Here the task is to find which pressure gives TaVS5 (I4mm) a volume per atom of 31.106 Å³, within 0.200 Å³, and PET-OMat-S calculations in UPET do the work. Now, runs can be done at 0, 1.5, 3, 4.5 and 6 GPa, but not at any other setting.

First we try 0 GPa. That gives 32.143 Å³. The value so far is too high, and since pressure lowers the volume per atom, the next setting to try is 1.5 GPa, which gives 31.118 Å³. So we have hit the target of 31.106 Å³ within the tolerance, and it took two runs in total.